Finding the biaxial strain in the (001) plane at which SiGe2SnO8 (P2/m) reaches a target density

For SiGe2SnO8 (P2/m), which biaxial strain in the (001) plane brings the density to 5.942 g/cm³? We accept a result within 0.007 g/cm³. Calculations are done with rigid-ion Morse, using LAMMPS. The available settings are -1, -0.5, 0, +0.5 and +1 %. No other values can be run.

The first run is at 0 %. It gives 5.974 g/cm³. The value so far is too high. Since stretching a crystal usually lowers its density, the next setting is +1 %. It gives 5.909 g/cm³. The last two runs define a straight line. It meets the target at roughly +0.49 %. At +0.5 %, the nearest setting, we get 5.941 g/cm³. The tolerance is met, and no further run is needed.

For reference, the full list of runs follows. They are in the order they were done.

\begin{tabular}{lr}
\hline
strain (\%) & density (g/cm³) \\
\hline
0 & 5.974 \\
1 & 5.909 \\
0.5 & 5.941 \\
\hline
\end{tabular}